At which pressure does Ca3HfTiO7 (I4mm) have a band gap of 3.45 eV, within 0.01 eV? The calculations below, done with HSE06 in VASP 6.6.1, answer this. The crystal structures had been relaxed with r2SCAN before these calculations. Runs are possible only at 0, 4, 8, 12 and 16 GPa.

Run one, at 0 GPa: 3.25 eV. With the first run at the limit of the range giving a value that was too low, every remaining setting lies on one side of it. Next in line was 8 GPa, which gave 3.36 eV.

A linear estimate through the last two runs gives about 14.5 GPa. 16 GPa is the nearest setting there, with 3.46 eV. This lies within the tolerance of the target, which ends the search.